At what biaxial strain in the (010) plane does the density of Bi2Se3 (Pnma) come to 8.437 g/cm³, within 0.020 g/cm³? Calculations with LDA in CP2K provide the answer. Only a fixed set of settings could be run, namely -4.5, -3, -1.5 and 0 %.

The first run, at 0 %, gave 8.003 g/cm³.

It is known that stretching a crystal usually lowers its density. Because the current value was too low, this pointed to -3 % as the next setting, and the run there gave 8.310 g/cm³.

The last two runs, joined by a straight line, point to about -4.2 %. I therefore calculated at -4.5 % and obtained 8.449 g/cm³.

The result meets the target of 8.437 g/cm³ within the tolerance, which ended the search after three runs.